### Target volume per atom of PtSe2 (CdI2 type): search over the biaxial strain in the (0001) plane

We search for the biaxial strain in the (0001) plane that gives PtSe2 (CdI2 type) a volume per atom of 20.28 Å³ within 0.01 Å³. The volume per atom is calculated with LDA in SIESTA. Only the settings 0, +1, +2 and +3 % are available for calculation.

The search starts at 0 %, which gives 20.00 Å³.

The last result was too low. The relevant physical fact is that stretching a crystal usually gives it more volume. Accordingly, +1 % was chosen next. This run gave 20.09 Å³.

A linear estimate from the last two runs places the target near +3.1 %. The run at +3 %, the nearest available setting, gives 20.28 Å³.

This result matches the target of 20.28 Å³ within the tolerance. The search ends here, after three runs.